From 9 crystals of three elements, a crystal is to be identified whose reflectance at 589 nm is 31 %, within 1 %. The reflectance at 589 nm is obtained one candidate at a time from mTASK calculations in VASP 6.6.1. The crystal structures had been relaxed with r2SCAN before these calculations. Earlier calculations provide the band gap for every candidate, as shown below.

```
candidate  structure  band gap (eV)
CdPbP2         P-4m2           0.00
ZnSiO3           R3c           5.72
CdSiP2         P-4m2           1.29
CdHgS2        P4/mmm           0.00
Cd3HgS4        Pm-3m           0.00
CdSnP2         P-4m2           0.97
CdGeP2         P-4m2           0.62
CsPbI3          Cmcm           3.71
ZnGeO3           R3c           3.19
```

Among crystals of three elements, the reflectance at 589 nm has in earlier results mostly fallen as the band gap rises, and the search is guided accordingly. The first candidate is CsPbI3, whose reflectance at 589 nm comes out as 11 %. Since the value is too low, a candidate with a smaller band gap is chosen, namely CdPbP2 (0.00 eV). The calculation gives 31 %. CdPbP2 meets the target with 31 %, after two runs in total.